Selection among crystals of space group Ima2 that contain phosphorus by lattice parameter a

The aim is to identify which of 9 crystals of space group Ima2 that contain phosphorus has a lattice parameter a of 8.0418 Å, within 0.0400 Å. The lattice parameter a is calculated for one candidate at a time, using PET-MAD-S 1.6 in UPET. The following table lists the candidates and their known mean atomic mass.

| candidate | mean atomic mass (u) |
|---|---|
| Al2AsP | 40 |
| GaBP2 | 36 |
| B2PN | 17 |
| GaAlP2 | 40 |
| Ga2SbP | 73 |
| AlIn3SbAsP2 | 79 |
| AlIn3P2N2 | 58 |
| GaSbP2 | 63 |
| GaInP2 | 62 |

Earlier results for crystals of space group Ima2 that contain phosphorus show that those with a higher mean atomic mass mostly have a larger lattice parameter a. This relation is used to guide the choice of candidates.

1. GaBP2 is taken as the first candidate. The calculated lattice parameter a is 7.0846 Å.
2. Since the result falls short of the target, the next candidate should have a higher mean atomic mass. GaInP2, at 62 u, is selected and yields 8.0397 Å.

The value agrees with the target of 8.0418 Å within the tolerance, so this crystal is the one being looked for.